Calculations with PBE in Quantum ESPRESSO determine the effective electron mass of 12 crystals of space group Pm, one at a time, until one comes to 0.07 mₑ, within 0.01 mₑ. Below is the band gap of each candidate, taken from earlier calculations.

```
candidate   band gap (eV)
BeCd2HgSe4          0.436
Y2SiGeO7            4.214
Ge3Sn3N8            0.561
BeCd2HgTe4          0.555
Sr2AlIn3S8          2.389
BeCd2HgS4           0.966
ZnCd3Se2S2          0.605
Si2PbN4             0.805
Al3Ga2InN6          1.834
Mn2ZnCdS4           0.522
Al2AsP              1.334
Al8As7P             1.399
```

Earlier data on crystals of space group Pm show that the effective electron mass is mostly larger where the band gap is larger. This holds for crystals of space group Pm and directs the search.

First, Sr2AlIn3S8 is calculated: 0.31 mₑ. The result exceeds the target. BeCd2HgTe4, whose band gap is smaller at 0.555 eV, follows and gives 0.06 mₑ. The crystal matches the target of 0.07 mₑ. The search ends after two runs.